The aim is to find the biaxial strain in its plane at which the mean nearest-neighbour distance of Pb2SeS (single layer) reaches 2.722 Å, within 0.001 Å. Calculations with PBEsol in VASP are used to answer this. The choice is limited to 0, +0.5, +1 and +2 %, because runs were possible only at these settings.

The first run, at 0 %, gives 2.727 Å. With the first run at the limit of the range and its value too high, only the settings on the far side were left to try. +1 % came next and gave 2.722 Å. The result lies close enough to 2.722 Å to count as a match, and the search stopped here.